Finding the strain along [1-100] under uniaxial stress at which HfWSiC (R3m) reaches a target density

The density of HfWSiC (R3m) is to reach 11.81 g/cm³, within 0.01 g/cm³, by a suitable choice of strain along [1-100] under uniaxial stress. Calculations with MACE-MPA-0 in MACE find it. Runs are possible only at -2, -1, 0, +1 and +2 %.

At -1 %, the first run gives 11.94 g/cm³. So far the result is too high, and stretching a crystal usually lowers its density. This points to 0 %, which gives 11.90 g/cm³. A linear estimate gives about +2.3 %. The nearest setting that can be run is +2 %. It gives 11.81 g/cm³. The result meets the target 11.81 g/cm³ within the tolerance, so no further run is needed.